This search varies the share of Ge replaced by Si for Ge (diamond) until its longitudinal speed of sound comes within 0.08 km/s of 6.08 km/s. Each run uses PBEsol in VASP. Runs are possible only at 0, 37.5, 50, 87.5 and 100 %.

We start at 100 % and get 8.70 km/s.
The first run uses the setting at one end of the range and gives a value that is too high. Only settings on one side remain, so 87.5 % comes next. It gives 7.89 km/s.
A linear estimate places the target at about 60 %. Since 50 % is the nearest available setting, the next run uses it and gives 6.32 km/s.
The result moves closer but still misses the target. A run further on, at 37.5 %, gives 5.93 km/s.
No setting reaches 6.08 km/s within the tolerance. 37.5 % and 50 % are neighbours, and their results bracket the target, but neither lies within the tolerance. The closest is 37.5 %, with 5.93 km/s. A straight line between the two results reaches 6.08 km/s at about 42 %.

This table collects the runs described above and keeps their original order.

```
share replaced (%)  longitudinal speed of sound (km/s)
100                                               8.70
87.5                                              7.89
50                                                6.32
37.5                                              5.93
```